The shear modulus is to be calculated, candidate by candidate, for 13 crystals that contain bismuth until one matches 40 GPa within 3 GPa. All runs use MACE-MPA-0 in MACE. The table lists the volume per atom for every candidate, taken from previous calculations.

| candidate | volume per atom (Å³) |
|---|---|
| ScAlBi2O6 (C2/m) | 13.04 |
| TaPb2BiO6 (Pmna) | 15.74 |
| LiTi2BiO6 (P4/mmm) | 11.78 |
| ZnBi2O6 (Pmn2_1) | 14.12 |
| SrCa2BiP (P4/mmm) | 32.29 |
| Cu6BiSbTe8 (Amm2) | 29.16 |
| AlGa3Bi3P (Pmm2) | 29.37 |
| GeSnBiSb3Te8 (Pm) | 31.70 |
| Y4BiAsO4 (C2/m) | 19.54 |
| Ca2Mg4Bi3As (Cm) | 28.87 |
| Be2GeSnBi4 (I-4) | 29.59 |
| TiBiO3 (R3m) | 13.12 |
| PtBi2 (I4/mmm) | 25.83 |

The choice of the next candidate follows a trend seen in earlier results for crystals that contain bismuth: a larger volume per atom mostly accompanies a lower shear modulus.

1. The search begins with AlGa3Bi3P. Its calculated shear modulus is 17 GPa.
2. Too low: the next candidate needs a smaller volume per atom. Y4BiAsO4, at 19.54 Å³, yields 28 GPa.
3. This is too low, so a crystal with a smaller volume per atom follows: TaPb2BiO6, with 15.74 Å³. It gives 41 GPa.

This crystal meets the target of 40 GPa within the tolerance, so the search stops here.